### Which of the point defects in crystals that contain carbon has the wanted maximum gap near the Fermi level

The question was which of 15 point defects in crystals that contain carbon reaches a maximum gap near the Fermi level of 3.626 eV within 0.200 eV, and we answered it by calculating one candidate at a time with PBEsol in Quantum ESPRESSO. The distance to the site's neighbours of every candidate is available from earlier calculations and is collected here.

| candidate | crystal structure | defect | mean distance to neighbours (Å) |
|---|---|---|---|
| CO2 | P4_12_12 | 25% B | 1.462 |
| CaCd2C3N6 | C2/m | 16.7% O | 1.214 |
| Mg2C3 | Pnnm | Ba-doped, cell of 30 atoms | 2.700 |
| SiCO4 | C222_1 | B-doped, cell of 24 atoms | 1.455 |
| NbInC2 | P6_3mc | P-doped, cell of 32 atoms | 2.425 |
| HfTiSi2C4 | P3m1 | In-doped, cell of 32 atoms | 2.205 |
| Na2PdC2 | P-3m1 | Sr-doped, −1.2% biaxial strain in the (0001) plane, cell of 30 atoms | 2.664 |
| SiC | P6_3mc | Ge-doped, cell of 32 atoms | 1.951 |
| TiSiC2 | P6_3mc | V-doped, cell of 32 atoms | 1.925 |
| SnC | I-4m2 | In-doped, −1.5% biaxial strain in the (001) plane, cell of 32 atoms | 2.210 |
| ZrSiC2 | R3m | P-doped, cell of 28 atoms | 2.330 |
| C | diamond | Si-doped, cell of 54 atoms | 1.726 |
| LiHC2O2 | P-1 | Ge-doped, cell of 36 atoms | 1.526 |
| Si4SnC5 | P3m1 | Ge-doped, cell of 30 atoms | 1.996 |
| SiSnC2 | P3m1 | Sb-doped, cell of 32 atoms | 2.168 |

Since point defects in crystals that contain carbon with a larger distance to the site's neighbours have mostly shown a smaller maximum gap near the Fermi level in earlier results, the candidates are chosen with this in mind.

1. Starting with B-doped SiCO4, we obtain 6.337 eV.
2. This is too high, so we turned to a crystal with a larger distance to the site's neighbours: Ge-doped Si4SnC5, whose distance to the site's neighbours is 1.996 Å, gives 0.809 eV.
3. Joining the last two results by a straight line suggests a distance to the site's neighbours of roughly 1.720 Å. The closest remaining candidate is Si-doped C, at 1.726 Å, which yields 3.692 eV.

The result falls within the tolerance, so this is the crystal the search was looking for.